We look among 10 crystals of 5 elements for one with an estimated Vickers hardness of 4.93 GPa, within 0.20 GPa. Each candidate is calculated separately with PET-OMAD-S in UPET. Before starting, it helps to collect what earlier calculations tell us about the formation energy of each candidate:

| candidate | formation energy (eV/atom) |
|---|---|
| AlGa2InSbAs3 (Pmm2) | -0.242 |
| Al2GaInSb3As (Pm) | -0.138 |
| Al7InSb3As2P3 (Pm) | -0.286 |
| Al3GaSb2AsP (Pm) | -0.260 |
| Al2Ga2InSb4As (C2) | -0.136 |
| AlGaIn4Sb2P4 (Cm) | -0.201 |
| Al2B4Sb2As3P (Cm) | 0.077 |
| GaIn3Sb2AsP (Pmm2) | -0.122 |
| Al2GaIn2SbAs4 (Cm) | -0.247 |
| AlGa2AsPN (C222_1) | -0.463 |

For crystals of 5 elements, earlier results suggest a simple rule: a higher formation energy usually means a lower estimated Vickers hardness. We let this rule steer the search. The first candidate is Al2GaInSb3As, and its estimated Vickers hardness comes out as 3.69 GPa. With the value too low, the next choice is AlGa2InSbAs3, which has a lower formation energy of -0.242 eV/atom and gives 4.36 GPa. Fitting a straight line to the last two results points to a formation energy of about -0.330 eV/atom. The nearest candidate left is Al7InSb3As2P3 with -0.286 eV/atom, and we find 4.76 GPa. The search ends here, since this is the crystal we wanted.